The question here is which strain along [0001] under uniaxial stress sets the band gap of Ga2InN3 (R3) to 1.98 eV, within 0.01 eV, and we answer it with HSE06@PBE calculations in GPAW 26.7.0. The calculations start from crystal structures relaxed with r2SCAN. Calculations are possible at -0.8, 0, +0.8 and +1.6 % and at no intermediate or further settings.

The search begins at 0 %, where the result is 1.92 eV. Since the result is too low and one run does not fix the direction, a second run follows at +0.8 %. It gives 1.86 eV. A linear estimate from the last two runs places the target near -0.80 %. We run at -0.8 %, the closest setting available, and obtain 1.98 eV. The value falls within the tolerance, and the search concludes here.